## Screening crystals that contain gallium for a prescribed band gap

A crystal with a band gap of 1.26 eV, within 0.06 eV, is sought among 13 crystals that contain gallium. One candidate at a time is calculated with TPSS in VASP. Before these calculations, the structures were relaxed with PBEsol. The mean atomic mass of each candidate is already known and is listed below.

| candidate | structure | mean atomic mass (u) |
|---|---|---|
| Ba2YGaS5 | Cmc2_1 | 65.95 |
| Ga4In3P7 | R3m | 60.01 |
| AlGaIn2S6 | R3 | 51.87 |
| Al4GaInSb2As4 | Cm | 69.64 |
| AlGaAsN | I2_12_12_1 | 46.41 |
| Al2GaAsP2 | Imm2 | 43.43 |
| Ga2In2SbP3 | Amm2 | 72.97 |
| GaCu2Ir | Heusler | 97.26 |
| AlGaIn2Se6 | R3 | 80.02 |
| Ga2GeTe4 | I-4m2 | 103.21 |
| Ga2CO | R-3m | 41.86 |
| AlGa2InSbAs3 | Pmm2 | 78.47 |
| Ga3In2As5 | C2 | 81.34 |

Earlier results are available for crystals that contain gallium. They show that the band gap mostly falls as the mean atomic mass rises, so a higher mean atomic mass points to a smaller band gap. This guides the selection.

The search starts with Ga3In2As5, which gives 0.24 eV. The result is below the target. A lower mean atomic mass is chosen next: AlGaIn2S6, with 51.87 u, which gives 1.24 eV. The crystal therefore meets the target. No further candidates were examined.